Calculations with PBEsol, carried out in VASP, were used to determine the biaxial strain in the (001) plane at which the density of NaMgAs (P4/nmm) equals 2.980 g/cm³ within 0.005 g/cm³. The search is restricted to the computed settings, namely -2.25, -1.5, -0.75 and 0 %.

At -2.25 %, the initial calculation yields 3.076 g/cm³. As stretching a crystal usually lowers its density, and the value obtained so far was too high, the search continued with -1.5 %. The result was 3.042 g/cm³. From the last two points, a linear estimate puts the target at roughly -0.13 %. The nearest setting is 0 %, where the result is 2.978 g/cm³. This is within the tolerance, and the search ends here.